WTeS (P-3m1): the biaxial strain in the (0001) plane required for a prescribed density

For WTeS (P-3m1), we searched for the biaxial strain in the (0001) plane yielding a density of 9.53 g/cm³ within 0.02 g/cm³, with each run calculated at the PBE+D3(BJ) level in VASP. Runs can be carried out only at -2.25, -1.5, -0.75 and 0 %, with no intermediate settings.

At -1.5 %, the initial run returns 9.43 g/cm³. It is known that stretching a crystal usually lowers its density. As the value reached so far is too low, the search moves to the side this points to, where -2.25 % gives 9.54 g/cm³. The value is within the tolerance, which ends the search. Interpolation between the runs places the setting for exactly 9.53 g/cm³ at roughly -2.182 %.